**Target film height for TaNbPdSe6 (single layer): a scan over biaxial strain in its plane**

At which biaxial strain in its plane does TaNbPdSe6 (single layer) have a film height of 3.862 Å, to within 0.010 Å? We address this with LDA calculations in VASP. Runs were possible only at the settings 0, +1.2, +2.4 and +4.8 %.

The first run, at 0 %, gives 3.912 Å. Since the first setting lies at one end of the range, a result that is too high leaves only one side open. The search moves to +2.4 %. This run gives 3.816 Å. Fitting a straight line to the last two runs points to about +1.2 %. We take +1.2 % as the nearest option. The result is 3.865 Å. The tolerance is met, and the search stops after three runs.